At which pressure does the density of GaN (wurtzite) come to 6.421 g/cm³, within 0.020 g/cm³? LDA calculations in CP2K were used to find out. Only the settings 0, 4, 8 and 16 GPa were available for runs.

Run one was done at 0 GPa and gave 6.195 g/cm³.

Because pressure raises the density, and because the value so far was too low, the search continued with 8 GPa. This run gave 6.429 g/cm³. The result met the target of 6.421 g/cm³ within the tolerance, so no further runs were made.